The minimum direct gap of SiO2 (Ima2) should reach 5.851 eV, within 0.010 eV. The biaxial strain in the (100) plane needed for this is found by PBE calculations in VASP. Structural relaxation preceded these calculations and was done with PBEsol. Only the settings 0, +0.75, +1.5 and +2.25 % are accessible to the calculations.

We start at 0 % and obtain 5.934 eV. With the value of the first run too high at the extreme setting, the search can proceed in one direction only. It continues with +0.75 %, giving 5.914 eV. The direction was right, the step too short. A run further on, at +1.5 %, gives 5.848 eV. This satisfies the target within tolerance, and the search ends.